**Mean nearest-neighbour distance of TaNbW2Se8 (Pmm2) as a function of share of Se replaced by S**

This section describes a search for the share of Se replaced by S that brings the mean nearest-neighbour distance of TaNbW2Se8 (Pmm2) to 2.4440 Å, within 0.0040 Å. All runs use PBE+D3(BJ) in GPAW. The set of admissible settings is restricted to 0, 25, 62.5, 87.5 and 100 %.

Starting at 0 %, the value obtained is 2.5602 Å. At the extreme setting used first, the computed value is too high. The remaining settings lie on a single side, and 25 % is taken next. It gives 2.4975 Å.

A linear estimate based on the last two results places the target near 46 %. The run is made at the closest available setting, 62.5 %, and yields 2.4628 Å. Fitting a straight line to the two most recent runs gives an estimate of about 83 %. The nearest setting that can be used is 87.5 %, where the result is 2.4430 Å. As this lies within the tolerance, the search terminates here.